Finding the right thickness of a film with (110) faces for a chosen density of states near the Fermi level in V2CN (P4/mmm)

The goal is a density of states near the Fermi level of 0.828 states/eV per atom for V2CN (P4/mmm), give or take 0.010 states/eV per atom. The question is what thickness of a film with (110) faces gets there. We use LDA calculations in CP2K to find out. Runs were possible at a fixed set of settings only. These were 4.1, 6.2, 8.3 and 10.3 Å.

At 4.1 Å, the calculation gives 0.924 states/eV per atom.

A value that is too high at an end of the range leaves just one direction to go. So the search moves to 8.3 Å. This run gives 0.769 states/eV per atom.

Somewhere between 4.1 Å and 8.3 Å is the right setting. We test 6.2 Å and get 0.831 states/eV per atom.

This is close enough to the target of 0.828 states/eV per atom. The search stops after three runs.